### Reaching a target density for TiCrCN (Cm) by adjusting the biaxial strain in the (001) plane

We want the density of TiCrCN (Cm) to equal 5.883 g/cm³, within 0.010 g/cm³. The setting we vary is the biaxial strain in the (001) plane. Each run is a PBEsol calculation in VASP. Keep in mind that only a few settings are available. They are -1.5, -0.75, 0, +0.75 and +1.5 %.

Our starting point is -1.5 %. There the calculation gives 5.949 g/cm³.

The current value is too high. Here the physics helps, since stretching a crystal usually lowers its density. The next setting is therefore 0 %. It gives 5.825 g/cm³.

The last two runs define a straight line. That line hits the target near -0.70 %. We run at -0.75 %, the nearest setting, and obtain 5.887 g/cm³.

This is within the tolerance. So the search stops here.